Strain along [11-20] under uniaxial stress as a control parameter for the minimum direct gap of WMo3S8 (P-6m2)

At which strain along [11-20] under uniaxial stress does the minimum direct gap of WMo3S8 (P-6m2) reach 1.61 eV, within 0.01 eV? This section answers the question with r2SCAN calculations in VASP 6.6.1. The geometries had been optimized with PBE+D3(BJ) prior to the calculations reported here. Calculations are available only at -1.5, -0.75, 0, +0.75 and +1.5 %.

At 0 %, the starting point, the value is 1.68 eV. The value exceeds the target, but one run alone does not reveal the direction to go. A second run at +0.75 % gives 1.64 eV. A straight line through the previous two results crosses the target at about +1.31 %. Taking the nearest available setting, +1.5 %, yields 1.61 eV. This lies within the tolerance, and the search ends after three runs.